The task is to find a crystal with a Young's modulus of 235.0 GPa, within 8.0 GPa. There are 13 crystals of space group I4_1/amd to choose from. We calculate them one by one with SevenNet-0 in SevenNet. Below is the volume per atom of each candidate, as found in earlier calculations.

```
candidate  volume per atom (Å³)
HfO2                     14.233
TiO2                     11.740
LuAsS4                   24.596
CaZnO2                   12.153
ZrSiO4                   11.325
HfNbO4                   10.807
MnPbSe2                  24.741
SnO2                     14.239
HfSiO4                   10.983
MnCdSe2                  21.946
SnSiO4                   11.077
ZrSiS4                   21.716
BSbO4                     9.419
```

The volume per atom helps us here. In earlier results for crystals of space group I4_1/amd, crystals with a larger volume per atom mostly had a lower Young's modulus.

The search begins with LuAsS4, which gives 42.0 GPa.

The value is below the target. Next comes HfSiO4, whose volume per atom is smaller at 10.983 Å³. The result is 256.6 GPa.

The straight line through the last two results reaches the target at a volume per atom of about 12.353 Å³, and CaZnO2 (12.153 Å³) is closest among those left. It gives 127.3 GPa.

Linear estimate puts the volume per atom at about 11.178 Å³, so SnSiO4 (11.077 Å³) is next. It gives 231.5 GPa.

The result is close enough to 235.0 GPa, and the search stops here.